### Finding the share of Li replaced by Mg at which Li (bcc) reaches a target density

Using SIESTA with PBEsol, we search for the share of Li replaced by Mg that gives Li (bcc) a density of 0.96 g/cm³, accepting any result within 0.06 g/cm³ of this value. Within the present set of calculations, the setting can take only the values 0, 25, 50, 75 and 100 %, and values in between are not accessible.

We begin at 0 %, where the calculation yields 0.58 g/cm³.

The extreme setting used in the first run produced a value that was too low, which leaves only one side of the range open. The run with 25 % follows and gives 0.94 g/cm³.

This lies within the tolerance around the target of 0.96 g/cm³, so the search ends here after two runs.